Calculations with MACE-MPA-0 in MACE are used to find the biaxial strain in the (001) plane at which the mean nearest-neighbour distance of NiCu4PdSn2 (Pmm2) comes to 2.592 Å, allowing a deviation of 0.003 Å. Calculations can be performed only at the following settings: -3, -2, -1 and 0 %.

Starting at 0 %, one obtains 2.647 Å. The value obtained so far is too high. Since stretching a crystal usually moves its atoms apart, the next run is made at −2 %, which gives 2.611 Å.

A straight line through the last two runs reaches the target at about −3.1 %. The nearest available setting is −3 %, which gives 2.592 Å. This value lies within the tolerance, so no further runs are needed.

For reference, every run is collected below in the order of execution.

```
strain (%)  mean nearest-neighbour distance (Å)
0                                         2.647
−2                                        2.611
−3                                        2.592
```